Among 14 crystals that contain sodium, which reaches a Young's modulus of 17 GPa to within 3 GPa? Calculations with SevenNet at the SevenNet-0 level, one crystal at a time, decide it.

The table lists the formation energy of each candidate, taken from earlier calculations.

| candidate | structure | formation energy (eV/atom) |
|---|---|---|
| NaLaTi2O6 | Fm-3m | −3.04 |
| Na2CuAgO4 | Amm2 | −0.84 |
| NaNb2AgO6 | R3 | −2.13 |
| NaHO | Pbcm | −1.35 |
| NaYBi | I4/mmm | −0.49 |
| Na2Ag2TeSe | P4mm | −0.59 |
| NaPF6 | R-3 | −2.69 |
| Na6BiP | P-6m2 | −0.32 |
| Na2LiAlF6 | Fm-3m | −3.12 |
| Na8GeSnO6 | P1 | −1.45 |
| NaAg4P2 | R-3m | −0.02 |
| NaLiMgC2O6 | R3 | −1.96 |
| Na2Li2I2O | I4/mmm | −1.41 |
| KNaAg2Se2 | Cm | −0.65 |

For crystals that contain sodium, earlier results mostly pair a higher formation energy with a lower Young's modulus, and this guides the search.

For NaLaTi2O6, the first candidate, the result is 237 GPa.

Above the target, hence Na6BiP next, whose formation energy of −0.32 eV/atom is higher. Result: 18 GPa.

That is within tolerance. This crystal is the one looked for, and the search ends.